The task is to find, among 12 crystals of space group P-6m2 that contain bromine, one with a mean nearest-neighbour distance of 3.36 Å ± 0.04 Å. The candidates are calculated one after another with PET-OMat-S in UPET 0.3.1.

The mean atomic mass of each candidate is already known and listed below.

| candidate | mean atomic mass (u) |
|---|---|
| Rb4CuBiBr3 | 94.9 |
| KBa2AsBr2 | 91.4 |
| K3BrCl2 | 44.7 |
| Cd2AsBr | 94.9 |
| Ti2PBr | 51.7 |
| Cs2Zn2Br3Cl3 | 74.3 |
| CsBa2AsBr2 | 107.0 |
| Ti4P2IBr | 57.5 |
| ScV2BrN2 | 42.5 |
| In3BrCl2 | 82.5 |
| Na3I2Br | 67.1 |
| Ti2BrN | 47.4 |

The choice is guided by a trend seen in earlier results for crystals of space group P-6m2 that contain bromine: where the mean atomic mass is higher, the mean nearest-neighbour distance is mostly larger.

The search begins with Cs2Zn2Br3Cl3, and the result is 2.81 Å.

A candidate with a higher mean atomic mass should bring the value up. The next one is CsBa2AsBr2, whose mean atomic mass is 107.0 u, and it gives 3.45 Å.

This is too high, so a crystal with a lower mean atomic mass is taken next: Rb4CuBiBr3, with 94.9 u. It gives 3.35 Å.

This crystal is the one sought, and the search ends.